### The Fermi velocity of W (bcc) as a function of pressure: locating the target

This part of the work searches over pressure for W (bcc) until its Fermi velocity matches 8.21 ×10⁵ m/s to within 0.02 ×10⁵ m/s, using PBEsol calculations in VASP 6.6.1. The available settings are 0, 3, 6 and 9 GPa, and nothing in between can be run.

We started at 0 GPa and got 8.16 ×10⁵ m/s. A value that is too low from the very end of the range narrows things down to one side. Our next run therefore used 6 GPa, and it returned 8.31 ×10⁵ m/s. Drawing a straight line through the last two results puts the target near 2.0 GPa. We ran the closest available setting, 3 GPa, and got 8.24 ×10⁵ m/s. The search ends without a match. The target of 8.21 ×10⁵ m/s falls between the results for 0 GPa and 3 GPa, two neighbouring settings, yet both miss the tolerance. 3 GPa comes closest at 8.24 ×10⁵ m/s, and interpolating linearly puts the target at roughly 1.9 GPa.